### A target surface energy among films with (11-20) faces

The task is to find which of 14 films with (11-20) faces has a surface energy of 0.73 J/m², give or take 0.05 J/m². Each candidate is calculated in turn with PET-OMat-S+D3(BJ), using UPET 0.3.1. The starting point is the mean nearest-neighbour distance of each candidate, which earlier calculations have already supplied:

| candidate | crystal structure | film | mean nearest-neighbour distance (Å) |
|---|---|---|---|
| MgZnO2(11-20) | R3m | 4.9 Å | 1.8995 |
| ZnCd3Te2Se2(11-20) | P3m1 | 8.9 Å | 2.6176 |
| CdHgS2(11-20) | P3m1 | 8.3 Å | 2.5037 |
| In3SbP2(11-20) | P3m1 | 6.6 Å | 2.6034 |
| ZnHgS2(11-20) | P3m1 | 5.9 Å | 2.3413 |
| Ga3SbAs2(11-20) | P3m1 | 4.2 Å | 2.4638 |
| ZnHgO2(11-20) | P3m1 | 8.3 Å | 1.9845 |
| K5BrCl4(11-20) | R-3m | 9.1 Å | 3.0792 |
| Al2InP3(11-20) | P3m1 | 8.0 Å | 2.3665 |
| MgZn2Cd2Te5(11-20) | R3m | 4.5 Å | 2.6630 |
| Zn2TeSe(11-20) | R3m | 6.2 Å | 2.4662 |
| LuY2Ni3Sb3(11-20) | P3m1 | 6.7 Å | 2.6132 |
| AlGaO3(11-20) | R3c | 9.9 Å | 1.8622 |
| MgSe(11-20) | wurtzite | 8.4 Å | 2.5207 |

Earlier results for films with (11-20) faces show that those with a larger mean nearest-neighbour distance mostly have a lower surface energy. This trend guides the choice among the candidates.

The calculation for ZnHgS2(11-20), the first candidate, gives 0.43 J/m². This is too low, so the next candidate should have a smaller mean nearest-neighbour distance: ZnHgO2(11-20), with 1.9845 Å. It gives 0.57 J/m². Too low, so we move to a smaller mean nearest-neighbour distance. The choice is AlGaO3(11-20), whose mean nearest-neighbour distance is 1.8622 Å, and its result is 1.96 J/m². Joining the last two results with a straight line points to a mean nearest-neighbour distance near 1.9704 Å. The closest remaining candidate is MgZnO2(11-20), at 1.8995 Å, which yields 1.46 J/m². So the search ends without finding the crystal it was looking for. Taken together, the earlier results and the search rule narrow the mean nearest-neighbour distance down to between 1.8995 Å and 1.9845 Å, a window that none of the remaining candidates enters. The nearest approach to the target of 0.73 J/m² was made by ZnHgO2(11-20), with 0.57 J/m².